## Finding the share of Pt replaced by Au at which SrPtAs (P6_3/mmc) reaches a target lattice parameter a

The aim was to find the share of Pt replaced by Au that brings the lattice parameter a of SrPtAs (P6_3/mmc) to 4.45 Å, within a tolerance of 0.01 Å, on the basis of MACE-MPA-0 calculations carried out in MACE. Runs can be carried out only at 0, 25, 62.5, 75 and 100 %, with no intermediate settings.

We began at 100 %, which yields 4.50 Å. With the first run placed at one end of the range of settings and its result too high, all remaining candidates lie on a single side. Among them, 62.5 % comes next, and it gives 4.42 Å. According to a linear estimate from the last two runs, the target is reached at about 77 %. At 75 %, the closest available setting, we find 4.45 Å. This agrees with the target of 4.45 Å within the tolerance, and the search therefore ends here.